At what biaxial strain in the (110) plane does Ba2AgSb (Heusler) reach an in-plane stress of -0.653 GPa, to within 0.060 GPa? I run PBE+D3(BJ) calculations in CP2K to answer that. Keep in mind that the setup allows -1, -0.5, +0.5 and +1 % and nothing else.

The first result, at -0.5 %, is -0.329 GPa. At this point the result is too high, and more stretching needs more tensile stress. That points to -1 %, and the run there gives -0.676 GPa.

That is within the tolerance, and the search stops here. Interpolating between the runs, exactly -0.653 GPa would come at about -0.967 %.